## Required thickness of a film with (001) faces for a target electron affinity in SrO (rock salt)

This memo tracks a search on SrO (rock salt). The thickness of a film with (001) faces is varied until the electron affinity is 1.055 eV within 0.006 eV. All runs use PBEsol in GPAW. We can run at 7.7, 10.3, 12.8 and 15.4 Å and at no other setting.

Run 1 at 12.8 Å gives 1.072 eV.

Too high. The direction is not yet known. A probe at 15.4 Å gives 1.053 eV.

The target was 1.055 eV. This result is within the tolerance, so the search stops.